Finding the biaxial strain in the (0001) plane that gives ScAlGaInO6 (R3) a chosen density

My aim was to find the biaxial strain in the (0001) plane for which the density of ScAlGaInO6 (R3) comes to 5.566 g/cm³ with an accuracy of 0.020 g/cm³. I did this with MACE-MPA-0 in MACE. I could only run the calculations at -3, -1.5, 0, +1.5 and +3 %.

I started at 0 % and got 5.366 g/cm³. Because stretching a crystal usually lowers its density, and my value was too low, I tried -3 % next and obtained 5.560 g/cm³. Since this lies within the tolerance, I took it as the final result and stopped.